We look for a crystal with a maximum zone-centre phonon frequency without LO shift of 374.4 cm⁻¹, allowing 20.0 cm⁻¹, among 13 crystals of space group Immm. One candidate at a time is calculated with MACE-MPA-0 in MACE. Earlier calculations give the bulk modulus for every candidate, as listed below.

```
candidate    bulk modulus (GPa)
V3WSi8                    209.6
Co4Pd                     181.6
Pd3Pt2                    191.6
Hf2GeSnO8                 184.6
Co3Cu2                    168.1
Ta2Nb3C5                  355.7
Eu2MgO3                   100.1
Fe3Ni2                    156.5
Hf3V2N5                   225.8
Nb3RuO8                   222.8
Zr3V2N5                   222.7
Hf4TiC5                   269.8
Ni6Cu2AuSn3               151.2
```

Earlier data on crystals of space group Immm show a tendency that helps here. Those with a higher bulk modulus mostly also have a higher maximum zone-centre phonon frequency without LO shift, and the next candidate is chosen accordingly. The first calculation, for Hf3V2N5, gives a maximum zone-centre phonon frequency without LO shift of 548.7 cm⁻¹. That is too high, so the next candidate has a lower bulk modulus: Co4Pd, with 181.6 GPa. It gives 228.7 cm⁻¹. A linear estimate from the last two results places the target near a bulk modulus of 201.7 GPa. The closest remaining candidate is V3WSi8, at 209.6 GPa. It gives 377.7 cm⁻¹. This is close enough to 374.4 cm⁻¹, so this crystal is the answer to the search.